At what strain along [0001] under uniaxial stress does the mean nearest-neighbour distance of Si2Ge2SnC (P3m1) reach 2.2137 Å, within 0.0007 Å? We answer this with r2SCAN calculations in GPAW. Pick from -3, -2, -1 and 0 %. Those are the only settings we can run.

First run: at -2 %, we get 2.2094 Å. With the value too low, we look to what we know: stretching a crystal usually moves its atoms apart. This points to -1 %, which gives 2.2137 Å. That falls within the tolerance. We are done after two runs.